Screening of tin-doped crystals that contain molybdenum for a set change in volume per atom

Here, 11 tin-doped crystals that contain molybdenum are candidates, and the task is to find one whose change in volume per atom is 1.5 %, within 0.1 %. Change in volume per atom is calculated for each in turn with PET-OMat-S in UPET 0.3.1. From earlier calculations, the distance to the site's neighbours is known for every candidate:

| candidate | crystal structure | defect | mean distance to neighbours (Å) |
|---|---|---|---|
| CoNi3MoSi7 | R3m | Sn-doped, cell of 36 atoms | 2.4975 |
| AlMoSi | P3_212 | Sn-doped, cell of 27 atoms | 2.7621 |
| NbAl10Mo | R-3 | Sn-doped, cell of 48 atoms | 2.9027 |
| W3MoSi8 | C2/m | Sn-doped, cell of 36 atoms | 2.7201 |
| Al5Mo | P6_322 | Sn-doped, cell of 36 atoms | 2.8569 |
| MoN | P6_3mc | Sn-doped, cell of 32 atoms | 2.3117 |
| MoPb2 | P6_422 | Sn-doped, cell of 27 atoms | 3.2670 |
| TiMoN2 | P-3m1 | Sn-doped, cell of 36 atoms | 2.2105 |
| TaMoN2 | P-6 | Sn-doped, cell of 36 atoms | 2.3004 |
| HfMoCN | P3m1 | Sn-doped, cell of 36 atoms | 2.4604 |
| TaWMo2N4 | P-6m2 | Sn-doped, cell of 32 atoms | 2.3913 |

Guiding the choice here is a trend from earlier results for tin-doped crystals that contain molybdenum, in which a larger distance to the site's neighbours mostly comes with a smaller change in volume per atom.

1. For the first candidate, Sn-doped TaMoN2, the result is 1.9 %.
2. Sn-doped CoNi3MoSi7 follows, as its distance to the site's neighbours of 2.4975 Å is larger and the last result was too high. The result is 2.4 %.
3. With Sn-doped CoNi3MoSi7, the result moved away from the target, against expectation from distance to the site's neighbours. Other factors play a part, and the search goes on. Sn-doped Al5Mo follows, as its distance to the site's neighbours of 2.8569 Å is larger and the last result was too high. The result is 1.5 %.

With the target of 1.5 % met within the tolerance, this crystal is the one that was looked for.